Control of mean nearest-neighbour distance in ZrHf4C2N3 (Imm2) by biaxial strain in the (001) plane

At which biaxial strain in the (001) plane does the mean nearest-neighbour distance of ZrHf4C2N3 (Imm2) reach 2.2553 Å, within 0.0030 Å? This is answered by calculations with PET-OMat-S in UPET. The admissible settings are -3, -1.5, 0, +1.5 and +3 %, and no values between them are computed.

We begin at 0 %, which yields 2.2728 Å. The current value is too high, and stretching a crystal usually moves its atoms apart. Accordingly, -1.5 % is chosen next. It gives 2.2555 Å. The target is reached within the tolerance after two runs, and the search ends here.